Tuning the electronic permittivity of GaN (zinc blende) by biaxial strain in the (001) plane

A series of PBEsol calculations in the unnamed code was undertaken to establish the biaxial strain in the (001) plane at which the electronic permittivity of GaN (zinc blende) lies within 0.01 of 6.07. The available settings are limited to 0, +1, +2 and +3 %, and calculations at intermediate values are not possible.

The initial run was made at +3 % and produced 6.22.

The first run used the setting at one end of the range, and its value came out too high. That leaves only the settings on one side, so +1 % is tried next. It gives 6.07. The result is within the tolerance, so no further runs are required.